Calculations with PET-MAD-S 1.6+D3(BJ) in UPET 0.3.1 were made to find at which strain along [001] under uniaxial stress the uniaxial stress of Ba2ZrTiO6 (P4/mmm) would come to -6.05 GPa, with a tolerance of 0.60 GPa. Calculations could be performed at -2, -1, +1 and +2 %, and at these settings alone.

At +2 %, the first calculation yielded 4.97 GPa.

Because more stretching needs more tensile stress, and the value up to this point was too high, -1 % was taken as the next setting. It yielded -2.91 GPa.

A linear estimate from the last two runs placed the target near -2.2 %. The run was made at the nearest available setting, -2 %, and gave -6.11 GPa.

This lay within the tolerance of the target, and the search ended there after three runs.